# Biaxial strain in the (0001) plane as a control parameter for the in-plane stress of HgCdSe2 (P3m1)

The aim was to identify the biaxial strain in the (0001) plane at which HgCdSe2 (P3m1) has an in-plane stress of 0.50 GPa, within 0.10 GPa. To this end, Stillinger-Weber calculations were carried out with LAMMPS 22 Jul 2025. Only the settings -1, -0.5, +0.5 and +1 % could be sampled in the calculations.

At -1 %, a value of -0.98 GPa was obtained. The value obtained so far was too low. Since more stretching needs more tensile stress, the search moved to +0.5 %, which gave 0.49 GPa. This result agrees with the target within the tolerance, so that no further runs were required.